We have 11 crystals of space group F-43m that contain selenium and want the one whose bulk modulus is 53.44 GPa, give or take 0.70 GPa. Each candidate is calculated separately with PET-OMat-S in UPET. Previous calculations have already provided the formation energy of all candidates, as shown here:

\begin{tabular}{lr}
\hline
candidate & formation energy (eV/atom) \\
\hline
LiAlCo4Se8 & -0.4709 \\
AlNi4CuSe8 & -0.3260 \\
Al4GaHgSe8 & -0.6591 \\
InMo4Se8 & -0.5681 \\
LiInCo4Se8 & -0.4160 \\
MnAl4HgSe8 & -0.6798 \\
CaMgSc4Se8 & -1.6364 \\
MgSc4MnSe8 & -1.4576 \\
ZnCr4NiSe8 & -0.5175 \\
MgCr4CuSe8 & -0.6023 \\
AlMo4Se8 & -0.6505 \\
\hline
\end{tabular}

Earlier results for crystals of space group F-43m that contain selenium show that those with a higher formation energy mostly have a higher bulk modulus. That is a useful guide when choosing the next candidate.

For LiInCo4Se8, the first one tried, the bulk modulus is 66.64 GPa. That is too high, so the next candidate should have a lower formation energy: MnAl4HgSe8, with -0.6798 eV/atom. It gives 63.51 GPa. The linear estimate through the last two runs is a formation energy near -1.5285 eV/atom. The best match left is MgSc4MnSe8, with -1.4576 eV/atom, giving 57.30 GPa. The result is above the target, so I moved to a crystal with a lower formation energy, namely CaMgSc4Se8 (-1.6364 eV/atom). That gives 53.80 GPa. So this crystal is the one, found after four runs.